The task is to determine the strain along [100] under uniaxial stress that brings the transverse strain of NbCrN2 (P4/mmm) to -0.75 %, allowing a deviation of 0.08 %. Each run is a PBEsol calculation in Quantum ESPRESSO. Consider only -3, -1.5, +1.5 and +3 %, since runs at any other setting are not possible here.

The run at -1.5 % returns 0.39 %. With the value too high, the next setting is chosen on the side indicated by the fact that a crystal that is stretched in one direction usually shrinks across it. This is +3 %, and the result is -0.75 %. The result is within the tolerance of the target value, so no further run is needed. The search took two runs.